Here I looked for the share of Se replaced by S that gives CdSe (zinc blende) a density of 5.583 g/cm³, allowing a deviation of 0.040 g/cm³. All runs used PBEsol in SIESTA. Since the calculations can only be done at 0, 25, 50, 75 and 100 %, the question really comes down to which of these settings gets closest.

At 100 %, the starting point, the result is 4.816 g/cm³. Starting at an extreme setting has a useful consequence here: the value was too low, so every remaining candidate lies on the same side. The next run used 50 % and returned 5.238 g/cm³. A straight line through the last two runs reaches the target at about 9 %. The nearest setting available is 0 %, which gives 5.598 g/cm³. This result is within the tolerance, which ends the search.